Which of 15 crystals of space group Fm-3m has a longitudinal speed of sound of 7.05 km/s, within 0.10 km/s? To find out, we calculate the longitudinal speed of sound with PBEsol in the unnamed code for one candidate after another. The table below gives the mean atomic mass of every candidate, which is known beforehand.

| candidate | mean atomic mass (u) |
|---|---|
| AgPt7 | 184.18 |
| Ni7Ru | 63.99 |
| BaSrTi2O6 | 41.67 |
| K2TaSbO6 | 47.69 |
| Cu7Au | 80.22 |
| Ca6SiBiN2 | 50.55 |
| GaCu7 | 64.32 |
| Ni7Au | 75.98 |
| Zn2Ni6C | 54.99 |
| FeNi6Pt | 75.39 |
| RbKW2O6 | 58.82 |
| In2SiF6 | 41.30 |
| BaSrMn2O6 | 43.08 |
| Sr2SiGeO6 | 37.19 |
| Ba2TiMoO6 | 51.45 |

In earlier results for crystals of space group Fm-3m, the longitudinal speed of sound was mostly lower when the mean atomic mass was higher. The next candidate is chosen with this in mind.

For the first candidate, Sr2SiGeO6, the longitudinal speed of sound comes out as 8.07 km/s.

The value is too high, which points to a higher mean atomic mass. The next choice, Ni7Ru at 63.99 u, yields 6.22 km/s.

A straight line through the last two results puts the target at a mean atomic mass of about 51.97 u. Of the remaining candidates, Ba2TiMoO6 comes nearest (51.45 u), and it gives 7.01 km/s.

The search therefore ends with this crystal.